Using PBE in GPAW 26.7.0, we calculate the band gap of Ba2SrTi3O9 (Cmmm) at several values of the share of Ti replaced by Hf until it reaches 2.15 eV, within 0.09 eV. Calculations are available only at 0, 33.3, 66.7 and 100 %, so the answer has to be chosen from among these settings.

At 0 %, the first run gives a value of 1.77 eV. We started at one end of the available settings, and the value there is too low. Only the settings on the opposite side can help, so the next run uses 33.3 % and yields 2.11 eV. The result agrees with 2.15 eV to within the tolerance, and no further runs are needed.